Task: find the biaxial strain in the (010) plane at which the minimum direct gap of BN (Fmm2) reaches 4.515 eV, within 0.010 eV. Calculations use LDA in CP2K 2026.2. The available settings are limited to -1.5, -0.75, 0, +0.75 and +1.5 %, and no runs are possible in between.

A first run at -0.75 % gives a value of 4.465 eV. Too low. With one point the trend is unknown, so +0.75 % is tried next, giving 4.359 eV. A straight line through the last two runs reaches the target at about -1.46 %. The nearest available setting, -1.5 %, gives 4.518 eV. This is within tolerance of the target, and the search ends.